Using WC in GPAW, we calculate the lattice parameter a of 9 crystals of space group P3m1 that contain nitrogen one at a time until one reaches 3.15 Å, within 0.02 Å. The table below lists the mean atomic mass of each candidate, which is already known.

| candidate | mean atomic mass (u) |
|---|---|
| GaBSbN | 54.1 |
| AlSiCN | 20.3 |
| AlGa2SbN2 | 52.7 |
| ScAlGa2N4 | 33.4 |
| GaSiCN | 31.0 |
| InAlN2 | 42.5 |
| AlBN2 | 16.5 |
| GaBN2 | 27.1 |
| InSiCN | 42.2 |

Earlier results give a useful pointer here: among crystals of space group P3m1 that contain nitrogen, those with a higher mean atomic mass tend, in most cases, to have a larger lattice parameter a as well.

Starting with GaBN2, we obtain a lattice parameter a of 2.90 Å.

As the value is too low, the next candidate should have a higher mean atomic mass. For InAlN2, with 42.5 u, the calculation gives 3.31 Å.

From a linear estimate based on the last two results, the target should lie at a mean atomic mass near 36.5 u. The nearest remaining candidate, ScAlGa2N4 at 33.4 u, gives 3.26 Å.

This is too high, so a crystal with a lower mean atomic mass is chosen next: GaSiCN, with a mean atomic mass of 31.0 u. It gives 3.14 Å.

Since this result falls within the tolerance, this is the crystal that was sought, found after four runs.